Goal: find the strain along [001] under uniaxial stress at which the volume per atom of SiO2 (P4_12_12) reaches 15.768 Å³, within 0.040 Å³. Calculated with SevenNet-l3i5 in SevenNet 0.13.0. We can compute at -2, -1, 0, +1 and +2 % and at no other settings.

At 0 % the value is 15.408 Å³.
Value too low at this point. Stretching a crystal usually gives it more volume, so we try +2 % next. The run gives 15.779 Å³.
Close enough to 15.768 Å³. Search done after two runs.